The goal is a density of states near the Fermi level of 0.55 states/eV per atom, within 0.03 states/eV per atom. There are 12 crystals that contain selenium to choose from, and each is calculated with PBE in Quantum ESPRESSO only when needed. Structures were not relaxed with the method used here but earlier, with PBEsol.

For every candidate, the mean atomic mass is already available:

| candidate | structure | mean atomic mass (u) |
|---|---|---|
| NiAgSe2S2 | P2/m | 65 |
| AgSe | zinc blende | 93 |
| FeNiSe2 | P-3m1 | 68 |
| RuPbSeO3 | Amm2 | 73 |
| MgHg3Te3Se | P4/mmm | 136 |
| Cu2SeS | R3m | 60 |
| La4Se3 | R-3m | 113 |
| ZnPbTeSe | R3m | 120 |
| HgPbTeSe | R3m | 154 |
| Al2GaInSe6 | P-3m1 | 71 |
| Pt3TeSe4S | Cm | 118 |
| Sc2ZrAs2Se2 | Pmmm | 70 |

In earlier results for crystals that contain selenium, crystals with a higher mean atomic mass mostly show a lower density of states near the Fermi level. That is the rule used here to select candidates.

We start with ZnPbTeSe. Its density of states near the Fermi level comes out as 0.10 states/eV per atom.

The result is too low, so the search moves to a lower mean atomic mass. For Al2GaInSe6, with 71 u, the value is 0.35 states/eV per atom.

That is too low, so the next candidate should have a lower mean atomic mass: NiAgSe2S2, with 65 u. It gives 0.53 states/eV per atom.

Since the result lies within the tolerance, the search is over and this crystal is the one sought.